At which pressure does the minimum direct gap of LiMgAs (half-Heusler) hit 2.1 eV, within 0.1 eV? We find out by running PBEsol calculations in VASP. For this study, runs are limited to 0, 5, 10 and 20 GPa, with nothing in between.

The first run, at 0 GPa, gives 1.7 eV. Run one was already at the end of the range, and the value was too low. That leaves one direction to go, so the next run used 5 GPa. Result: 2.1 eV. Close enough to the target of 2.1 eV, so we are done after two runs.